Density of CsCdF3 (cubic perovskite) as a function of biaxial strain in the (001) plane

For CsCdF3 (cubic perovskite), we searched for the biaxial strain in the (001) plane at which the density equals 5.704 g/cm³ to within 0.010 g/cm³, using r2SCAN as implemented in GPAW 26.7.0. The setting can take only the values -2, -1, 0, +1 and +2 %, and no other values were available for the calculations.

We started at +2 %, which gives 5.449 g/cm³. At this point the value is too low. It is known that stretching a crystal usually lowers its density. Following this, we chose 0 %, which gives 5.598 g/cm³. Fitting a straight line to the last two points gives an estimate of about -1.4 %. The next run is at the nearest available setting, -1 %, and gives 5.671 g/cm³. The last step helped but was not large enough. A run further on, at -2 %, gives 5.742 g/cm³. The search ends without a setting that satisfies the tolerance. Although the target of 5.704 g/cm³ falls between the results at -2 % and -1 %, both miss it by more than the tolerance. The nearer result is that of -1 %, at 5.671 g/cm³, and interpolating linearly gives about -1.5 %.